We look for the biaxial strain in the plane normal to [001] that brings the band gap of ZrS2 (CdI2 type) to 0.92 eV (tolerance 0.01 eV), calculating with PBE+D3(BJ) in the unnamed code. The available settings are 0, +0.15, +4.46 and +4.99 %, and no others.

The first run, at 0 %, gives 0.66 eV.

We started at the end of the range, and the result came out too low. That leaves settings on one side only. Next is +4.46 %, which gives 0.89 eV.

The linear estimate from the last two runs is about +5.04 %. The closest available setting is +4.99 %, and it gives 0.92 eV.

Good enough. The search is finished.